This search goes through 9 crystals of two elements, calculating one longitudinal speed of sound at a time with SCAN in VASP 6.6.1, until one comes within 0.100 km/s of 6.034 km/s. Here are the candidates with their mean atomic mass, which is known in advance.

```
candidate  structure  mean atomic mass (u)
MgAg       CsCl type                 66.09
PbSe       rock salt                143.09
RbF        rock salt                 52.23
ZrC        rock salt                 51.62
NaI        rock salt                 74.95
AlAs        wurtzite                 50.95
ZrRu       CsCl type                 96.15
CaPd       CsCl type                 73.25
AlSb        wurtzite                 74.37
```

Among crystals of two elements, earlier results suggest that the longitudinal speed of sound is mostly lower when the mean atomic mass is higher. The search makes use of this trend.

1. The search starts with PbSe, which gives 3.395 km/s.
2. The value lies below the target. We therefore choose a crystal with a lower mean atomic mass, namely ZrRu (96.15 u), which gives 5.881 km/s.
3. The value falls short of the target, so we go to a lower mean atomic mass. For NaI (mean atomic mass 74.95 u), the result is 2.981 km/s.
4. The result for NaI went the wrong way, despite the rule of thumb. The mean atomic mass alone does not settle the question, so we keep searching. Since the result is below the target, we look for a lower mean atomic mass. AlAs, at 50.95 u, gives 6.045 km/s.

With a result this close to 6.034 km/s, this crystal is the answer, found after four runs.